I looked for the pressure that brings the lattice parameter c of Sr2Tl2PN (Pmmm) to 7.389 Å, within 0.010 Å, using r2SCAN in VASP and trying one setting after another. Runs are possible only at 0, 0.5, 1 and 2 GPa, so that is the set of settings to choose from.

To begin with I tried 1 GPa, which gave 7.335 Å.

The value so far was too low, and since pressure usually shortens the lattice parameters, the next setting had to lie on the side that corrects this. I chose 0.5 GPa, which gave 7.385 Å. This run, at 0.5 GPa, gave 7.385 Å, which is close enough to 7.389 Å, and so two runs were enough.